The mean nearest-neighbour distance of RbI (CsCl type) as a function of biaxial strain in the (001) plane

The question is at which biaxial strain in the (001) plane the mean nearest-neighbour distance of RbI (CsCl type) reaches 3.81 Å, within 0.01 Å. Calculations with PBEsol in GPAW answer it. Calculations are available only at -2, -1, 0, +1 and +2 %, so the answer must be chosen from these settings.

A first calculation at 0 % yields 3.77 Å. Because stretching a crystal usually moves its atoms apart, a value that is too low calls for a move to +1 %. That setting gives 3.79 Å.

A linear estimate from the last two results puts the target at about +2.0 %, so the run is made at +2 %, the closest setting available, and gives 3.81 Å. This agrees with the target of 3.81 Å within the tolerance, so the search ends after three runs.